For HfTa2NbO8 (Imm2), the volume per atom is to reach 12.162 Å³, within 0.020 Å³. The biaxial strain in the (100) plane needed for this is found with MACE-MPA-0 calculations in MACE. The calculations cover only the settings -0.8, 0, +0.8 and +1.6 %.

The first run, at 0 %, gives 12.283 Å³. The result so far is too high. Since stretching a crystal usually gives it more volume, the next setting is −0.8 %. It gives 12.152 Å³. With this, the target is reached. Two runs were needed in total.